## Mo2TeSe3 (P3m1): adjusting biaxial strain in the (0001) plane to reach a set volume per atom

Goal: a volume per atom of 20.3 Å³ (within 0.1 Å³) for Mo2TeSe3 (P3m1), reached by changing the biaxial strain in the (0001) plane. Calculations were done with PBE+D3(BJ) in GPAW. The possible settings were -3, -2, -1 and 0 %, and runs were restricted to these.

A first run was made at -3 % and gave 19.7 Å³.

Because stretching a crystal usually gives it more volume and the last result was too low, the next setting followed directly: -1 %. Its run gave 20.3 Å³.

With that, the target was met and the search was closed.